## The band gap of WMoS4 (P-6m2) as a function of biaxial strain in the (0001) plane

We searched for the biaxial strain in the (0001) plane that brought the band gap of WMoS4 (P-6m2) to 0.84 eV, to within 0.01 eV, using PBE+D3(BJ) calculations in GPAW. Only a fixed set of settings was available for the simulations: -2, -1, 0, +1 and +2 %.

The initial run was made at 0 % and gave 0.79 eV. The first value was too low. Without knowing which way to move, we ran a second calculation at +2 %, which gave 0.57 eV. That step went the wrong way, so the next run was at -1 %, on the other side. It gave 0.81 eV. The change was in the right direction but too small, so -2 % was tried next and gave 0.84 eV. That settled it. The result lay within the tolerance, and four runs had been enough.